Among 12 point defects in crystals that contain tin, a crystal with a substitution energy of 2.419 eV, within 0.300 eV, was sought by calculating the substitution energy of one candidate after another with PBEsol in VASP 6.6.1. The candidates and their change in volume per atom, as known from earlier calculations, are set out below.

```
candidate,crystal structure,defect,change in volume (%)
MgCdSn2P4,I-4,"Sb-doped, cell of 32 atoms",2.1
Cu2ZnSnS4,I-42m,"Y-doped, cell of 32 atoms",1.0
Si7Ge3Sn2,P3m1,"Sb-doped, cell of 36 atoms",0.0
Si2SnN4,Pm,"Sb-doped, cell of 28 atoms",1.5
Si5SnC6,Pm,"Ga-doped, cell of 24 atoms",1.4
Si3SnO8,Pmmm,"Ag-doped, cell of 36 atoms",3.5
GeSn3O8,Immm,"Bi-doped, cell of 24 atoms",3.3
ThCoSn,P-62m,"In-doped, cell of 27 atoms",-0.1
Cu2ZnSnSe4,I-42m,"Ni-doped, cell of 32 atoms",-0.5
Ga4SnO8,C2/m,"Al-doped, cell of 26 atoms",-0.9
CdCu2SnSe4,I-42m,"Sb-doped, cell of 32 atoms",0.6
Ca2SnPCl3,P4/mmm,"Si-doped, cell of 28 atoms",0.7
```

In earlier results for point defects in crystals that contain tin, the change in volume per atom and the substitution energy mostly rise together, and this relation guided which candidate came next.

The first candidate is Al-doped Ga4SnO8, whose substitution energy comes out as -2.716 eV. The result lies below the target, and the search moves to a larger change in volume per atom. For Ga-doped Si5SnC6 (1.4 %) the calculation yields 2.245 eV. Its result meets the target of 2.419 eV within the tolerance, which identifies it as the crystal sought.